Screening crystals that contain iron by density of states near the Fermi level

Which of the 9 crystals that contain iron has a density of states near the Fermi level of 0.19 states/eV per atom, within 0.03 states/eV per atom, is found by calculating candidates in turn with BLYP in VASP. The geometries come from an earlier relaxation with PBE.

For each candidate, the mean atomic mass is already available:

| candidate | structure | mean atomic mass (u) |
|---|---|---|
| CaFe2As2 | I4/mmm | 60 |
| FeSnBi2O6 | Cm | 69 |
| AlFe | CsCl type | 41 |
| Fe2Co2Ni | R3m | 58 |
| FeNiPdPt | Pmmm | 104 |
| FeNi3 | I4/mmm | 58 |
| FeNi3 | Pmmn | 58 |
| Fe4Co3Ni | Im-3m | 57 |
| FeNi3 | Cu3Au type | 58 |

Earlier results for crystals that contain iron show that those with a higher mean atomic mass mostly have a lower density of states near the Fermi level. This guides the choice of the next candidate.

The search begins with CaFe2As2, which gives 0.49 states/eV per atom. Too high. Next is a crystal with a higher mean atomic mass, namely FeSnBi2O6 (69 u), which gives 0.18 states/eV per atom. The tolerance is met, and the search ends with this crystal.